**Selecting a crystal by its volume per atom from among crystals that contain magnesium**

Calculations with r2SCAN in VASP are used to identify which of 11 crystals that contain magnesium has a volume per atom of 10.310 Å³, to within 0.900 Å³. They are done one candidate at a time.

Each candidate's mean atomic mass is available beforehand and is shown in the table.

| candidate | mean atomic mass (u) |
|---|---|
| MgHg2Te2Se (P3m1) | 126.61 |
| MgCd3S4 (Pm-3m) | 61.22 |
| MgCuSe2 (R3m) | 61.45 |
| MgMnO3 (cubic perovskite) | 25.45 |
| Mg3Zn3Se4S2 (P-4m2) | 54.09 |
| MgTiN2 (R-3m) | 25.05 |
| MgHg4Te4Se (I-4) | 141.60 |
| MgZnAg6 (P4/mmm) | 92.11 |
| Mg2Cu3O5 (Imm2) | 31.92 |
| MgAg2GeSe4 (I-42m) | 78.57 |
| MgZnTe2 (Cm) | 86.22 |

For crystals that contain magnesium, earlier results indicate that a higher mean atomic mass mostly goes with a larger volume per atom, and the choice of candidates is guided by this.

We begin with MgZnTe2, which gives 31.124 Å³. This is too high, so a crystal with a lower mean atomic mass is chosen next: MgTiN2, with a mean atomic mass of 25.05 u. It gives 9.770 Å³. The result falls within the tolerance, and the search among the crystals stops here after two runs.